Target: a substitution energy of 2.223 eV, with a tolerance of 0.200 eV, from a pool of 11 bismuth-doped crystals. We calculate candidates one by one with PBE+D3(BJ) in VASP 6.6.1. We already have the change in volume per atom for all candidates from earlier calculations. Here they are.

| candidate | crystal structure | defect | change in volume (%) |
|---|---|---|---|
| PtSeS | P-3m1 | Bi-doped, cell of 24 atoms | 3.726 |
| TiSn2Se5S | Cm | Bi-doped, cell of 27 atoms | 1.374 |
| HfTiSe4 | P-3m1 | Bi-doped, cell of 24 atoms | 1.614 |
| TaWSe2S2 | P3m1 | Bi-doped, cell of 36 atoms | 2.584 |
| ZrSnSe4 | P-3m1 | Bi-doped, cell of 24 atoms | 1.435 |
| WMo3S8 | Pmm2 | Bi-doped, cell of 24 atoms | 5.150 |
| TiNbSn2S8 | P3m1 | Bi-doped, cell of 36 atoms | 1.194 |
| Sb4Te3S3 | Cm | Bi-doped, cell of 30 atoms | −0.429 |
| GaInTeSe | R3m | Bi-doped, +1% biaxial strain in the (0001) plane, cell of 28 atoms | 0.184 |
| Ga6In6TeSe9S2 | P31m | Bi-doped, cell of 24 atoms | 1.987 |
| Ta2TeSe3 | P3m1 | Bi-doped, cell of 36 atoms | 0.566 |

The choice follows a trend seen for bismuth-doped crystals. Earlier results show that a larger change in volume per atom mostly comes with a higher substitution energy.

For Bi-doped TiNbSn2S8, the first candidate, the substitution energy is 1.572 eV. The result falls short, so we pick Bi-doped Ga6In6TeSe9S2, whose change in volume per atom is larger at 1.987 %. We get 2.113 eV. The search stops with this crystal, since it is the one we were looking for.